Here we search for the strain along [010] under uniaxial stress that gives WMoAsP (Pmm2) a density of 10.26 g/cm³, with a tolerance of 0.01 g/cm³, by running PBE calculations in VASP 6.6.1. Runs are available at 0, +1.5, +3 and +4.5 % and at no other settings.

Our starting point is 0 %, which gives 10.34 g/cm³.

The value so far is too high. We know that stretching a crystal usually lowers its density, so the next setting to try is +3 %. It gives 10.28 g/cm³.

From a linear estimate through the last two runs we get about +4.0 %, so we run at the nearest available setting, +4.5 %. It gives 10.25 g/cm³.

This result is close enough to the target, so the search stops after three runs.